## Setting the density of ZrHfWC (P-6m2) through the strain along [0001] under uniaxial stress

The task is to find the strain along [0001] under uniaxial stress at which ZrHfWC (P-6m2) has a density of 11.55 g/cm³, within 0.01 g/cm³. I use RPBE calculations in SIESTA for it. The available runs cover -3, -2, -1 and 0 %, with nothing in between.

My first run is at -3 %. It gives 11.67 g/cm³.

The value so far is too high. Since stretching a crystal usually lowers its density, I move to -1 %, which gives 11.55 g/cm³. This lies within the tolerance, so I stop the search.